Which of the crystals that contain oxygen has the wanted band gap

Problem: which of 14 crystals that contain oxygen has a band gap of 3.34 eV, within 0.10 eV? I calculate the band gap with PBE in SIESTA, one candidate at a time.

Here is the formation energy of each candidate as known from earlier calculations.

```
candidate	structure	formation energy (eV/atom)
Ta2NbWO8	P-1	-2.426
Hf2Ti4SiGeO16	I222	-2.897
HfZnO3	C2/m	-2.672
Li2CuO2	Immm	-1.387
ZnCoO2	Cm	-1.050
Mg6ZnCd3O10	Pm	-2.197
SrLiLaHf3O9	P3m1	-3.281
CuO	zinc blende	-0.470
ScZnAlO4	R3m	-2.794
MgCu2O3	P3m1	-1.113
Hf11VO24	Pmm2	-3.408
Ti2CO	R-3m	-1.869
LaLu5Sc2O12	Cm	-3.608
ScBiO3	Cm	-2.386
```

In earlier results for crystals that contain oxygen, the band gap is mostly smaller when the formation energy is higher. This tells me which candidate to try.

My first choice is ZnCoO2, which gives 0.00 eV. Too low. I move to a lower formation energy and choose SrLiLaHf3O9 (-3.281 eV/atom), which gives 3.38 eV. This is the crystal I was looking for, found after two runs.